This entry searches 12 films that contain aluminium for one with an ionisation energy of 6.17 eV, within 0.03 eV. Each candidate is calculated in turn with LDA in CP2K. Each crystal structure had first been relaxed with PBEsol, and these calculations build on that.

Earlier calculations already give the band gap for every candidate, as listed here.

```
candidate           crystal structure    film  band gap (eV)
Al2In2AsN3(010)                    Cm   8.8 Å            0.6
AlAs(10-10)                  wurtzite  10.4 Å            1.5
AlGa2SbAs2(11-20)                P3m1   4.1 Å            1.5
GaAlN2(100)                    Pmn2_1   9.4 Å            2.4
AlAgO2(11-20)                    R-3m   5.8 Å            1.5
Ga3AlAs4(11-20)                   R3m  10.0 Å            0.7
AlIn2Sb2P(11-20)                 P3m1   6.5 Å            0.4
KTi2AlO6(110)                    Amm2   6.4 Å            0.5
Al2Ga2InAs5(11-20)                R3m   6.1 Å            0.3
AlGa2InSb4(11-20)                P3m1   8.8 Å            0.9
Al5As4P(100)                      I-4   4.5 Å            0.7
AlInP2(11-20)                    P3m1  14.0 Å            1.2
```

For films that contain aluminium, earlier results point to a simple pattern: the band gap and the ionisation energy tend to rise together. A larger band gap mostly means a higher ionisation energy, and the choice follows from that. Starting with Al2Ga2InAs5(11-20), the calculation gives 5.19 eV. That is too low, so the next candidate has a larger band gap: AlAs(10-10), with 1.5 eV. It gives 5.43 eV. Since the result is below the target, a crystal with a larger band gap comes next. GaAlN2(100), at 2.4 eV, gives 6.17 eV. That is close enough to 6.17 eV, which makes this the crystal the search was after.